This search runs through 11 crystals that contain tellurium, one PET-OMAD-S+D3(BJ) calculation in UPET at a time, until a formation energy of -0.8567 eV/atom, within 0.0200 eV/atom, turns up. The following table collects the volume per atom of each candidate, as known from earlier calculations.

\begin{tabular}{lr}
\hline
candidate & volume per atom (Å³) \\
\hline
Zn3Cd2HgTe3Se3 (P31m) & 27.1 \\
W4Te3Se5 (Cm) & 20.4 \\
CdAu2SiTe4 (I-42m) & 29.3 \\
W2MoTeS5 (Cm) & 17.6 \\
Cd4Te3Se (Pmm2) & 31.4 \\
Zn4CdTe2Se3 (R3m) & 24.7 \\
BiSb5Te6Se3 (Cm) & 28.3 \\
Mo4Te2Se5S (Pm) & 19.4 \\
MgZnTe2 (P3m1) & 29.4 \\
Zn5Te2Se2S (R3m) & 23.1 \\
MoTeSe (P6\_3mc) & 20.6 \\
\hline
\end{tabular}

For crystals that contain tellurium, earlier results link the two properties: where the volume per atom is larger, the formation energy is mostly higher too. That pattern steers the search.

1. The search starts with Zn5Te2Se2S. Its formation energy is -0.4980 eV/atom.
2. That is too high, so we pick a crystal with a smaller volume per atom: W2MoTeS5, with 17.6 Å³. It gives -0.8697 eV/atom.

With that, the search finds its crystal and ends.